Searching crystals of four elements for a wanted minimum direct gap

Goal: among 11 crystals of four elements, one with a minimum direct gap of 1.9 eV, within 0.1 eV. I run HSE06 in VASP 6.6.1 on the candidates one after the other. The crystal structures had been relaxed with rev-vdW-DF2 before these calculations. The table below gives the mean atomic mass of each candidate, which I already had.

| candidate | mean atomic mass (u) |
|---|---|
| TiSn3SeS7 (P3m1) | 58.95 |
| Ge2Sn2Se3S (Pm) | 81.46 |
| PdPtSe2S2 (P2_1) | 87.26 |
| MgPbSeS (P-6m2) | 85.63 |
| WMoSe2S2 (P3m1) | 83.64 |
| WMoTe2S2 (P3m1) | 99.85 |
| GeBi2As2I2 (R-3m) | 127.75 |
| ZnGe2SnO4 (I4mm) | 49.17 |
| W4Te2Se3S3 (P3m1) | 110.30 |
| SnBiSbSe4 (R3m) | 109.33 |
| Pb2SbAsTe5 (P3m1) | 138.79 |

From what I have seen before for crystals of four elements, the minimum direct gap tends to fall as the mean atomic mass rises. I pick candidates on that basis.

I started with Pb2SbAsTe5 and got 0.5 eV. That is too low, so next is a crystal with a lower mean atomic mass: Ge2Sn2Se3S, at 81.46 u. It gives 1.6 eV. Linear estimate: mean atomic mass about 65.82 u. Nearest remaining: TiSn3SeS7, 58.95 u. Result: 0.9 eV. TiSn3SeS7 went the wrong way, contrary to the rule of thumb. Clearly the mean atomic mass is not the only factor. To bring the value up I chose ZnGe2SnO4, whose mean atomic mass of 49.17 u is lower. Its result is 1.9 eV. That matches 1.9 eV within tolerance, so I have my crystal.